We want the lattice parameter a of BeTe (zinc blende) to come to 6.464 Å, within 0.040 Å, by changing the share of Be replaced by Mg. Calculations with r2SCAN in VASP 6.6.1 show when it does. Only the settings 0, 25, 75 and 100 % are available for runs.

A first run at 75 % gives 6.263 Å. We are too low, and a single run says nothing about the direction. So we also run at 0 %, which gives 5.663 Å. The value moved the wrong way. On the other side, at 100 %, it is 6.460 Å. This meets the target within the tolerance, and the search ends.